The question is which of 12 films that contain titanium has a density of states near the Fermi level of 1.25 states/eV per atom, within 0.03 states/eV per atom. I calculate the density of states near the Fermi level for one candidate at a time with PBEsol in VASP. Before starting, I collect the known mean nearest-neighbour distance of each candidate from earlier calculations in a table.

```
candidate            crystal structure                    film  mean nearest-neighbour distance (Å)
TiCoSi(100)                       Pnma                   9.1 Å                               2.3158
Ti2Ni3Pt3Si3Ge(110)                  –  7 Å, Ti at the surface                               2.3456
TiAl3Cu(11-20)                    P3m1                   6.2 Å                               2.5376
TiMoN2(11-20)                    P-6m2                   8.5 Å                               2.0617
Ti3AlGaIn(100)                       –  8 Å, In at the surface                               2.7468
Ti2AlCu(110)                      Pmmm                   4.6 Å                               2.5601
TiNiSi2(100)                    Pmn2_1                   9.5 Å                               2.3821
Zr2HfTiN2(010)                    Amm2                  11.4 Å                               2.1533
TiTaCN(11-20)                      R3m                   6.1 Å                               2.0501
ZrTi2N3(010)                      Immm                   8.7 Å                               2.0779
Ti2O(11-20)                  CdI2 type                   5.9 Å                               2.0002
TiRu2(001)                    I4_1/amd                  17.6 Å                               2.6155
```

Earlier results for films that contain titanium show that those with a larger mean nearest-neighbour distance mostly have a higher density of states near the Fermi level. I use this to guide the choice of the next candidate.

Run 1: TiAl3Cu(11-20), with a density of states near the Fermi level of 0.78 states/eV per atom. Too low. The next candidate has a larger mean nearest-neighbour distance: Ti3AlGaIn(100) (2.7468 Å). The result is 1.24 states/eV per atom. That matches the target of 1.25 states/eV per atom within the tolerance, and I stop after two runs.